The aim is to find the biaxial strain in the (001) plane at which the density of Al (fcc) reaches 2.739 g/cm³, within 0.006 g/cm³, using r2SCAN calculations in VASP. At present, the calculations can be carried out at -1, 0, +1 and +2 % only.

Starting at −1 %, the calculation gives 2.866 g/cm³. The value so far is too high. Because stretching a crystal usually lowers its density, the next run uses 0 %, which gives 2.824 g/cm³. Next, +2 % is chosen as the setting nearest to +2.0 %, where a straight line through the last two runs meets the target. It gives 2.741 g/cm³. This lies within the tolerance, so the search ends here.